### Finding the strain along [1-100] under uniaxial stress that gives WS2 (R3m) a wanted band gap

Question: at what strain along [1-100] under uniaxial stress is the band gap of WS2 (R3m) equal to 3.61 eV, within 0.01 eV? Method: M06-2X calculations with VASP. Before these calculations, the structures had been relaxed with a different method, HSE06+D3. Keep in mind that runs can be done at 0, +0.5, +1 and +1.5 % and nowhere in between.

The search begins at 0 %, which gives 3.70 eV. The first result, taken at an end of the range, was too high. That leaves settings on one side only, so we go on with +1 %, which yields 3.68 eV. That step went the right way but not far enough, so we go on to +1.5 %. It gives 3.62 eV. This is within the tolerance, so the search stops here.